# Adjusting biaxial strain in the (0001) plane to reach a chosen minimum direct gap in WMoSe2S2 (P3m1)

Task: set the biaxial strain in the (0001) plane so that the minimum direct gap of WMoSe2S2 (P3m1) is 1.857 eV, within 0.010 eV. Method: r2SCAN+D3(BJ). Program: the unnamed code. The choice of setting is limited to -4.5, -3, -1.5 and 0 %.

The search starts at -1.5 %. The result is 1.661 eV. Too low. With one run, the way to go is unclear. The second run, at -3 %, gives 1.856 eV. The setting -3 % gives 1.856 eV, which meets the target. The search used two runs.